Calculations with optB88-vdW in CP2K 2026.2 are used to search 11 crystals of two elements for a bulk modulus of 46.09 GPa, within 10.00 GPa. One candidate is calculated at a time.

Earlier calculations provide the mean nearest-neighbour distance for each candidate. These values are given in the following table.

| candidate | structure | mean nearest-neighbour distance (Å) |
|---|---|---|
| TaAs | rock salt | 2.64 |
| RuSe2 | CdI2 type | 2.52 |
| TaN | rock salt | 2.20 |
| PbSe | rock salt | 3.14 |
| TaP | rock salt | 2.54 |
| SnS2 | CdI2 type | 2.63 |
| TiZn3 | Cu3Au type | 2.78 |
| NbN | rock salt | 2.22 |
| NbP | WC type | 2.56 |
| TaP | WC type | 2.55 |
| YS | rock salt | 2.76 |

Among crystals of two elements, a larger mean nearest-neighbour distance has in earlier results mostly gone with a lower bulk modulus. The choice of candidates is guided accordingly.

The initial candidate is TaP (rock salt), which gives 180.65 GPa.

To lower the result, the next crystal has a larger mean nearest-neighbour distance: TiZn3, at 2.78 Å. Its calculation gives 97.65 GPa.

The result lies above the target, so PbSe is taken next because of its larger mean nearest-neighbour distance of 3.14 Å. It gives 45.30 GPa.

The crystal sought has thus been found after three runs.